Finding a match in shear modulus among crystals of three elements

Here's a search through 12 crystals of three elements for a shear modulus of 17 GPa (tolerance 3 GPa). Each shear modulus is an optB88-vdW calculation in CP2K, done one candidate at a time.

The table below lists the mean nearest-neighbour distance of each candidate, as known from earlier calculations.

<table>
<tr><th>candidate</th><th>structure</th><th>mean nearest-neighbour distance (Å)</th></tr>
<tr><td>InCuTe2</td><td>I-42d</td><td>2.692</td></tr>
<tr><td>CsLaTe2</td><td>R-3m</td><td>3.413</td></tr>
<tr><td>Ba2TiO4</td><td>I4/mmm</td><td>2.233</td></tr>
<tr><td>B2PN</td><td>P-6m2</td><td>1.686</td></tr>
<tr><td>Pt2BrN</td><td>P-4m2</td><td>2.204</td></tr>
<tr><td>Ti3AuC</td><td>Pm-3m</td><td>2.261</td></tr>
<tr><td>Cd4Te3S</td><td>Pm-3m</td><td>3.014</td></tr>
<tr><td>SnIBr</td><td>P3m1</td><td>3.127</td></tr>
<tr><td>KZnBi</td><td>P4/nmm</td><td>3.155</td></tr>
<tr><td>BaSnO3</td><td>cubic perovskite</td><td>2.277</td></tr>
<tr><td>HgPbTe2</td><td>R-3m</td><td>3.179</td></tr>
<tr><td>ZrSiTe</td><td>P4/nmm</td><td>2.808</td></tr>
</table>

What helps here is that, in earlier results for crystals of three elements, a larger mean nearest-neighbour distance has mostly come with a lower shear modulus. So the mean nearest-neighbour distance can guide which one to check. The first candidate is BaSnO3, and its shear modulus comes out at 92 GPa. Since the result is above the target, I picked a crystal with a larger mean nearest-neighbour distance, CsLaTe2 with 3.413 Å, and got 16 GPa. This one meets the target of 17 GPa, so the search ends here after two runs.